## Selection among crystals that contain zirconium by maximum zone-centre phonon frequency without LO shift

To find a crystal with a maximum zone-centre phonon frequency without LO shift of 205.23 cm⁻¹ (tolerance 10.00 cm⁻¹) among 11 crystals that contain zirconium, we calculated candidates individually with PET-OMAD-S in UPET 0.3.1. The volume per atom of each candidate, known from earlier calculations, is listed in the following table.

```
candidate                  volume per atom (Å³)
PbZrO3 (cubic perovskite)                 14.19
ZrTaSi2 (Amm2)                            16.51
Zr3Sn (Pm-3n)                             21.48
ZrMoN2 (P4/mmm)                           10.74
ZrTa5C6 (P2/m)                            11.18
Zr3Hf3N4 (C2/m)                           13.88
Zr2VCN2 (I4mm)                            11.09
Zr3RuN4 (P-6m2)                           11.18
ZrSi2GeO8 (Pm)                             9.41
ZrNbSiGe (Pmm2)                           17.18
ZrHf2MoSi8 (C222)                         15.20
```

Among crystals that contain zirconium, a larger volume per atom has mostly gone with a lower maximum zone-centre phonon frequency without LO shift in earlier results. The search was guided by this relation.

1. The first candidate, PbZrO3, gives a maximum zone-centre phonon frequency without LO shift of 534.89 cm⁻¹.
2. With the value above the target, we turned to Zr3Sn, whose volume per atom is larger at 21.48 Å³, giving 203.52 cm⁻¹.

No other candidates were needed, because this crystal meets the target of 205.23 cm⁻¹ within the tolerance.